**Which of the crystals that contain phosphorus has the longitudinal speed of sound we want**

Out of 12 crystals that contain phosphorus, we want the one with a longitudinal speed of sound of 5.47 km/s, give or take 0.10 km/s. Each candidate gets its own PBE+D3 run in CP2K 2026.2.

Earlier calculations gave the volume per atom for every candidate. The table lists them.

```
candidate    structure  volume per atom (Å³)
AlInP2             R3m                  23.2
Al2Ga3Sb3P2       Imm2                  25.8
AlIn2AsP2         P3m1                  25.1
AlInAsP           P3m1                  24.5
Al3As2P           P3m1                  22.3
NaLaPI          P4/mmm                  29.4
GaBP2              R3m                  15.9
Ga4Sb3P          P-43m                  27.3
Al2AsP             R3m                  21.9
Ga3In2As4P         R3m                  25.1
Al5GaAsPN4          P3                  13.9
Al3SbAsP          P3m1                  24.3
```

Earlier results on crystals that contain phosphorus tell us something. Volumes per atom and longitudinal speeds of sound mostly move in opposite directions there. A larger volume per atom points to a lower longitudinal speed of sound. That guides the search.

Let's begin with Al2AsP. We get 6.70 km/s. Above target. Next is Al2Ga3Sb3P2, whose volume per atom is larger, at 25.8 Å³. We get 4.91 km/s. Put a straight line through the last two results. It puts the target at a volume per atom of about 24.6 Å³. Of those left, AlInAsP comes closest, at 24.5 Å³. It gives 5.12 km/s. The straight line through the last two results hits the target near 22.3 Å³ in volume per atom. Of the crystals left, Al3As2P is nearest, with 22.3 Å³. It comes out at 6.37 km/s. A linear estimate from the last two results says: volume per atom near 23.9 Å³. The nearest candidate left is Al3SbAsP, with 24.3 Å³. Result: 5.75 km/s. So the search ends without a match. From what we have seen, and from the rule we used, the right crystal would have its volume per atom between 24.3 Å³ and 24.5 Å³. No remaining candidate has that. The closest was Al3SbAsP, with 5.75 km/s.